Searching indium vacancies for a target defect formation energy

The question is which of 8 indium vacancies has a defect formation energy of 4.2 eV within 0.1 eV. To answer it, we calculate the defect formation energy with PET-OMat-S in UPET, taking the candidates one by one.

Earlier calculations provide the outward shift of the neighbours for each of the candidates, and we collect these values in the table that follows.

\begin{tabular}{lrrr}
\hline
candidate & crystal structure & defect & mean outward shift of neighbours (Å) \\
\hline
InP & zinc blende & In vacancy, cell of 31 atoms & -0.2 \\
AlIn2Sb2As & P3m1 & In vacancy (next to 1 As and 3 Sb), +2\% biaxial strain in the (0001) plane, cell of 23 atoms & -0.4 \\
AlIn2Sb3 & P3m1 & In vacancy (site 1 of 2), cell of 23 atoms & -0.4 \\
ScInN2 & P2/m & In vacancy (site 1 of 2), cell of 23 atoms & 0.1 \\
GaIn2N3 & P3m1 & In vacancy (site 3 of 4), cell of 35 atoms & 0.2 \\
AlIn2AsP2 & P3m1 & In vacancy (next to 1 As and 3 P), cell of 23 atoms & -0.2 \\
AlInCu2O4 & Pnnm & In vacancy, cell of 31 atoms & 0.1 \\
AlIn5N6 & P3m1 & In vacancy (site 1 of 5), cell of 35 atoms & 0.2 \\
\hline
\end{tabular}

Earlier results for indium vacancies show that those with a larger outward shift of the neighbours mostly have a higher defect formation energy, and this guides our choice among the candidates.

The first candidate is the In vacancy in GaIn2N3, and the calculation gives a defect formation energy of 5.9 eV. This is too high, so a crystal with a smaller outward shift of the neighbours is chosen next: the In vacancy in InP, with an outward shift of the neighbours of -0.2 Å. It gives 3.7 eV. As the last result is too low, we pick the In vacancy in ScInN2, whose outward shift of the neighbours of 0.1 Å is larger, and find 4.2 eV. With this result inside the tolerance, we have found the crystal we were looking for.